At which biaxial strain in the (0001) plane would the in-plane stress of Ta2NbW2C5 (R-3m) come to -10.460 GPa, within 2.000 GPa? We answered this with PBEsol runs in VASP. Only the settings -3, -1.5, +1.5 and +3 % were accessible to the calculations.

A first run at +1.5 % gave 9.165 GPa. The result so far was too high. It is known that more stretching needs more tensile stress, so -1.5 % was chosen next and gave -10.237 GPa. The value was within the tolerance, which ended the search.